Using SevenNet-0 in SevenNet 0.13.0, the bulk modulus is calculated for candidates from a set of 12 crystals of space group Cmmm that contain fluorine, one after another, until one reaches 29.18 GPa within 3.00 GPa. For each candidate, the mean nearest-neighbour distance has already been calculated. These values are given in the table that follows.

\begin{tabular}{lr}
\hline
candidate & mean nearest-neighbour distance (Å) \\
\hline
MnFeF4 & 2.092 \\
Na2YS2F & 2.498 \\
MgCoF4 & 2.028 \\
NbSb2O7F & 1.997 \\
CoNiF4 & 2.029 \\
Na2PrTe2F & 2.855 \\
CoPdF4 & 2.055 \\
MgZnF4 & 2.028 \\
NiAgF4 & 2.046 \\
Na2YSe2F & 2.589 \\
Na2YTe2F & 2.758 \\
FeNiF4 & 2.019 \\
\hline
\end{tabular}

Earlier results for crystals of space group Cmmm that contain fluorine show that those with a larger mean nearest-neighbour distance mostly have a lower bulk modulus. This guides the choice of candidates.

The search begins with MgZnF4, and the calculation gives 93.14 GPa. The result lies above the target, so the search turns to Na2YS2F, whose mean nearest-neighbour distance of 2.498 Å is larger. Its calculated value is 53.50 GPa. A linear estimate from the last two results suggests a mean nearest-neighbour distance of roughly 2.786 Å. The closest remaining candidate is Na2YTe2F (2.758 Å), which yields 30.49 GPa. Since this result is within the tolerance of the target value, the search among the candidates is complete.